The biaxial strain in the (001) plane is varied until the volume per atom of Rb5Br2Cl3 (Immm) comes to 37.756 Å³, within 0.030 Å³. The runs use optB88-vdW in SIESTA 5.4.2. The available settings are -0.5, 0, +0.5 and +1 %, and no others can be run.

The first run, at 0 %, gives 37.337 Å³.

So far the result is too low. It is known that stretching a crystal usually gives it more volume. This points to +0.5 % as the next setting, which gives 37.558 Å³.

A straight line through the last two points crosses the target at about +0.95 %. Of the available settings, +1 % is nearest. It gives 37.773 Å³.

This is within the tolerance. The search is complete.

The table below lists every run described above, in the order in which it was made.

| strain (%) | volume per atom (Å³) |
|---|---|
| 0 | 37.337 |
| 0.5 | 37.558 |
| 1 | 37.773 |